The aim was to find which of 11 crystals of three elements has a maximum zone-centre phonon frequency without LO shift of 295.8 cm⁻¹, within 10.0 cm⁻¹. Candidates were calculated one after another using SevenNet-0 in SevenNet 0.13.0.

For each candidate, the mean nearest-neighbour distance has been calculated previously. The values are collected below.

| candidate | structure | mean nearest-neighbour distance (Å) |
|---|---|---|
| Ga2Se2S | Cm | 2.377 |
| Co4GePb | P-6m2 | 2.429 |
| ZrHf3N4 | P-6m2 | 2.272 |
| CuSbS2 | R-3m | 2.626 |
| Sc3C2I | P-3m1 | 2.428 |
| Ca2Hg3Sn | R-3m | 3.184 |
| MnWSn | P6_3/mmc | 2.696 |
| MgZnF4 | Cmmm | 2.028 |
| Al4Ni5Cu3 | P3m1 | 2.448 |
| Li6Tl5Cd | P3m1 | 2.975 |
| Si2P2S | Cmc2_1 | 2.190 |

Earlier results for crystals of three elements show that those with a larger mean nearest-neighbour distance mostly have a lower maximum zone-centre phonon frequency without LO shift. This trend guides the choice of candidates.

The first candidate was CuSbS2, with a maximum zone-centre phonon frequency without LO shift of 249.2 cm⁻¹. With the result below the target, we turned to Al4Ni5Cu3, whose mean nearest-neighbour distance of 2.448 Å is smaller. It yielded 295.3 cm⁻¹. It is therefore the crystal that was looked for. The search required two runs.